Which of 11 crystals that contain germanium comes to a minimum direct gap of 0.642 eV, within 0.080 eV? Calculations with SCAN in VASP 6.6.1, made one candidate at a time, answer this. The structures used here had previously been relaxed with r2SCAN+rVV10. The following table gives the known mean atomic mass for every candidate.

```
candidate	mean atomic mass (u)
Ge4TeSe3 (Pm)	82
Ge4SnTe4Se (R3m)	100
Ge8Te3Se4S (Pm)	82
GeSnSe2 (P4mm)	87
GeBiSb3Te7 (P3m1)	128
ScGeSbSe4 (R3m)	79
GeH2 (P2_12_12_1)	25
AlGeTe3 (P-31m)	96
GeSnO2 (P4/nmm)	56
GePbSe2 (P4mm)	109
HfTi2GeO8 (Pmm2)	40
```

Among crystals that contain germanium, a higher mean atomic mass has mostly gone with a smaller minimum direct gap in earlier results. This guided the choice of candidates.

A first calculation for Ge8Te3Se4S gave 0.772 eV. The value was too high. GeSnSe2 has a higher mean atomic mass (87 u) and gave 0.599 eV. This crystal is the one that was sought, and the search ended after two runs.